### Screening films that contain palladium for a target net spin moment per atom

Among 12 films that contain palladium, one with a net spin moment per atom of 0.57 μB (within 0.06 μB) is sought. Candidates are calculated one after the other with PBE in SIESTA. Values of density of states near the Fermi level known from earlier calculations are listed below for each candidate:

```
candidate       crystal structure                     film  DOS within 0.2 eV of the Fermi level (states/eV per atom)
Fe2Ni3Pd3(111)                  –   8 Å, Pd at the surface                                                      0.736
Fe2CoPd(110)               P4/mmm                    5.8 Å                                                      0.719
Co2Pd(10-10)            CdI2 type                    4.6 Å                                                      1.014
Fe2PdPt(110)               P4/mmm                    5.8 Å                                                      0.917
CoNi2Pd(010)                 C2/m                    7.8 Å                                                      1.387
MnCo2Pd(110)                 P4mm                    7.8 Å                                                      0.859
Ni2Pd(111)                      –  12 Å, Pd at the surface                                                      1.484
FePd(11-20)                  R-3m                    8.2 Å                                                      0.866
Fe3Pd(111)             Cu3Au type                    6.5 Å                                                      1.287
CoNiPd(11-20)                P3m1                    3.9 Å                                                      1.447
NiPd(11-20)                  R-3m                    8.1 Å                                                      1.672
Ni4Pd(10-11)                 R-3m                    8.9 Å                                                      1.658
```

Among films that contain palladium, net spin moment per atom mostly falls as density of states near the Fermi level rises according to earlier results. This trend was used to pick the next candidate.

The search begins with CoNi2Pd(010). Its net spin moment per atom comes out as 0.93 μB. As the result is above the target, NiPd(11-20) was chosen next for its higher density of states near the Fermi level (1.672 states/eV per atom). This gives 0.56 μB. With the target of 0.57 μB matched within tolerance, the search ends at this crystal after two runs.